At which thickness of a film with (11-20) faces does the minimum direct gap of KBrO3 (R3m) reach 4.294 eV, within 0.010 eV? Calculations with PBE in the unnamed code answer this. Only a discrete set of settings can be examined here, namely 9.1, 12.1, 15.1 and 18.1 Å.

The first run, at 15.1 Å, gives 4.172 eV.

Since the value is too low and a single run gives no direction, a further run follows at 12.1 Å. It gives 4.296 eV. The run at 12.1 Å, giving 4.296 eV, meets the target of 4.294 eV. In all, two runs were needed.